Target: effective electron mass of 0.42 mₑ, tolerance 0.02 mₑ, among 15 crystals that contain gallium. Effective electron mass is computed per candidate, using r2SCAN in VASP 6.6.1. These calculations start from structures relaxed with PBE.

For each candidate, band gap is already known from earlier calculations:

| candidate | band gap (eV) |
|---|---|
| Al3Ga2BN6 (P3m1) | 3.3 |
| GaBiO3 (R-3c) | 2.7 |
| LuGaAg2O4 (P1) | 1.5 |
| LaLuGa2O6 (P4/mmm) | 3.6 |
| Al2Ga2InAs5 (Cm) | 1.0 |
| GaAgSeS (C2) | 0.9 |
| Sr3GaPO7 (P6_3mc) | 3.4 |
| Al2GaInCu4O8 (P2/m) | 1.4 |
| Al10GaBN12 (P1) | 4.2 |
| Al2GaP2N (I-4m2) | 0.7 |
| Ga2B3PN4 (Imm2) | 1.3 |
| AlGaS3 (R32) | 1.7 |
| AlGa4P2N3 (Cm) | 0.4 |
| AlGa5N6 (P31m) | 2.5 |
| Al4Ga4P7N (Cm) | 0.5 |

Guide for the selection: in earlier results for crystals that contain gallium, band gaps and effective electron masses mostly rise together. Starting with Al4Ga4P7N, the effective electron mass comes out as 0.22 mₑ. Result too low. Next candidate AlGaS3, band gap 1.7 eV, larger than before. Result 0.46 mₑ. A straight line through the last two results puts the target at a band gap of about 1.5 eV. Closest remaining: LuGaAg2O4 (1.5 eV), giving 0.41 mₑ. This crystal meets the target within tolerance. The search stops here.